The question is which of 16 crystals that contain zirconium has a formation energy of -0.454 eV/atom, within 0.100 eV/atom. The formation energy is calculated for one candidate at a time with PBEsol in SIESTA.

Earlier calculations provide the mean nearest-neighbour distance for all candidates. The table gives them.

| candidate | mean nearest-neighbour distance (Å) |
|---|---|
| ZrHfPb2O6 (P4/mmm) | 2.2340 |
| ZrHfSi2O8 (I-4m2) | 1.7162 |
| Zr2Hf2N3 (R3m) | 2.2469 |
| Zr4Co4Bi3Sb (P-43m) | 2.6358 |
| ZrHfSe4 (I-4m2) | 2.6391 |
| ZrTi2VSi4 (Pmm2) | 2.5635 |
| Ca3Zr3In2N2 (P-4m2) | 2.4754 |
| ZrTa7Si8 (Pmmm) | 2.5843 |
| Zr4GeAs7 (Pm) | 2.7230 |
| Zr2HfTiSi8 (Cm) | 2.5397 |
| CaZrSO2 (P4/mmm) | 2.3128 |
| ZrTiNb2Si4 (Pm) | 2.5147 |
| Zr6HfVN8 (P2/m) | 2.2300 |
| ZrSiGe2 (Cm) | 2.5633 |
| ZrSnTe4 (Cmmm) | 2.8679 |
| ZrV4N5 (Immm) | 2.0377 |

The choice of candidate follows a rule for crystals that contain zirconium. In earlier results, a larger mean nearest-neighbour distance mostly came with a higher formation energy. The calculation for ZrTiNb2Si4 comes first. Its formation energy is -0.792 eV/atom. The target is higher. Hence Zr4Co4Bi3Sb is tried, whose mean nearest-neighbour distance is larger at 2.6358 Å. Its value is -0.502 eV/atom. With this result the search is complete after two runs. This crystal is the answer.